Our target is a density of 3.17 g/cm³ for ScHO2 (Cmc2_1), within 0.01 g/cm³, and the setting to vary is the pressure. Each run is an r2SCAN+D3(BJ) calculation in VASP 6.6.1. Any answer has to come from a short list, since runs are available at 0, 2, 4 and 6 GPa and nowhere in between.

A first calculation at 0 GPa comes out at 3.09 g/cm³.
At this point the value is too low. It is well established that pressure raises the density, so 4 GPa is the sensible next step. It gives 3.23 g/cm³.
Drawing a straight line through the two most recent results puts the target near 2.3 GPa. We run at 2 GPa, the closest setting on offer, and get 3.17 g/cm³.
This falls within the tolerance of the target, and the search ends after three runs.